Using PBE in VASP 6.6.1, we looked for the biaxial strain in the (0001) plane at which the mean nearest-neighbour distance of Zr6FeTe2 (P-62m) comes to 2.828 Å, allowing a deviation of 0.002 Å. Calculations are available only at -3, -1.5, 0, +1.5 and +3 %, so the answer is limited to these settings.

At 0 %, the starting point, the result is 2.815 Å.

It is known that stretching a crystal usually moves its atoms apart. As the value so far is too low, the search turned to +1.5 %, where the result was 2.828 Å. The result falls within the tolerance, so no further runs are needed. In total the search took two runs.